The aim is to find, among 14 crystals that contain lithium, one with a refractive index of 2.00 within 0.02. Candidates are calculated one after the other with PBE in VASP 6.6.1.

The following table gives each candidate with its minimum direct gap, taken from earlier calculations.

\begin{tabular}{lr}
\hline
candidate & minimum direct gap (eV) \\
\hline
Li5CuSO2 (P4/mmm) & 2.4 \\
LiH (rock salt) & 3.0 \\
Li2PdS2 (Immm) & 1.2 \\
KNaLi2Se2 (P4mm) & 2.1 \\
K3LiCr2O8 (P-3m1) & 2.8 \\
LiBr (rock salt) & 4.9 \\
LiIO3 (P6\_3) & 3.7 \\
Li2SnTeO6 (R3) & 1.9 \\
LiCl (NiAs type) & 6.3 \\
LiTaO3 (R-3) & 4.4 \\
Li8ZrO6 (R-3) & 5.1 \\
LiAgCl2 (P4/mmm) & 3.5 \\
Li2ZrAlBO6 (R3m) & 3.1 \\
NaLiCl2 (P4/mmm) & 5.4 \\
\hline
\end{tabular}

For crystals that contain lithium, earlier results indicate that the refractive index is mostly lower where the minimum direct gap is larger. The choice of candidates follows this.

The search begins with Li2PdS2. Its refractive index is 2.75. The value is too high, so we turn to NaLiCl2, whose minimum direct gap is larger at 5.4 eV. Its result is 1.63. A linear estimate from the last two results places the target near a minimum direct gap of 4.0 eV. The closest remaining candidate is LiIO3, at 3.7 eV, with 1.91. From a straight line through the two latest results, the target corresponds to a minimum direct gap of roughly 3.2 eV. Among the remaining crystals, Li2ZrAlBO6 (3.1 eV) is closest. Its result is 1.81. Against the rule of thumb, the value for Li2ZrAlBO6 departs from the target. The minimum direct gap is therefore only a partial guide, and the search continues. Being below the target, this calls for a smaller minimum direct gap. Li2SnTeO6, at 1.9 eV, gives 2.11. Joining the last two results by a straight line gives about 2.3 eV as the minimum direct gap for the target. Li5CuSO2, with 2.4 eV, is nearest among those left and gives 1.99. This crystal satisfies the tolerance and is the one looked for, and the search concludes after six runs.